**Screening crystals of space group P6/mmm by density of states near the Fermi level**

The question is which of the 10 crystals of space group P6/mmm reaches a density of states near the Fermi level of 0.561 states/eV per atom within 0.030 states/eV per atom. Each candidate gets its own calculation with PBE in VASP 6.6.1. The crystal structures used here were relaxed beforehand with PBEsol.

For all candidates the mean atomic mass is known in advance.

| candidate | mean atomic mass (u) |
|---|---|
| NbB2 | 38.18 |
| LaRu3Si2 | 83.05 |
| VB2 | 24.19 |
| ZrB2 | 37.61 |
| HfB2 | 66.70 |
| LaPd2 | 117.25 |
| LaGa2 | 92.79 |
| Si2Sn | 58.29 |
| TiB2 | 23.16 |
| YAl2Ru3 | 74.35 |

Earlier results for crystals of space group P6/mmm show that a higher mean atomic mass mostly goes with a higher density of states near the Fermi level. This guides the choice among the candidates.

VB2 goes first and gives 0.394 states/eV per atom. This is below the target. A candidate with a higher mean atomic mass is needed, and ZrB2 (37.61 u) is chosen. It gives 0.104 states/eV per atom. Against the rule of thumb, ZrB2 moved the result further from the target. The mean atomic mass alone does not settle it. The search continues. To bring the result up, YAl2Ru3 is calculated next, with a higher mean atomic mass of 74.35 u. It gives 1.265 states/eV per atom. A straight line through the last two results puts the target at a mean atomic mass of about 52.07 u. Of the candidates left, Si2Sn is closest, at 58.29 u. It gives 0.548 states/eV per atom. This crystal matches the target. The search ends after four runs.